Here the task is to find, among 10 films with (10-10) faces, a crystal whose electron affinity is 3.13 eV, with a tolerance of 0.09 eV. Each candidate is calculated separately with PBEsol, running GPAW. These values rest on structures that had already been relaxed, using PBE rather than the present method.

For each candidate the band gap is already available from earlier calculations. I list them here.

```
candidate	crystal structure	film	band gap (eV)
Li4BrCl3(10-10)	–	14 Å, Br at the surface	4.72
HfTiC2(10-10)	R-3m	3.7 Å	0.40
ScGaN2(10-10)	R-3m	3.6 Å	0.63
AlN(10-10)	wurtzite	8.1 Å	2.52
PbSnS2(10-10)	R-3m	7.3 Å	0.76
ScAl2Ga3N6(10-10)	P31m	14.6 Å	2.24
LiCl(10-10)	–	14 Å, Cl at the surface	5.67
InP(10-10)	wurtzite	3.6 Å	1.84
Cd3Te2S(10-10)	–	12 Å, S at the surface	0.95
SiGe(10-10)	wurtzite	10.3 Å, H-capped	0.88
```

Earlier results tell me that, for films with (10-10) faces, the electron affinity mostly goes down when the band gap goes up. This guides which candidate I try next.

The first candidate is InP(10-10). It gives 3.49 eV.

The result is too high. The next candidate should have a larger band gap, so I take ScAl2Ga3N6(10-10), with 2.24 eV, and obtain 3.76 eV.

Contrary to what the rule of thumb suggests, ScAl2Ga3N6(10-10) is further from the target than before. The band gap alone does not settle the matter, so I go on. Since the value lies above the target, I choose a crystal with a larger band gap. This is AlN(10-10) (2.52 eV), which gives 3.17 eV.

AlN(10-10) meets the target of 3.13 eV with 3.17 eV, after three runs.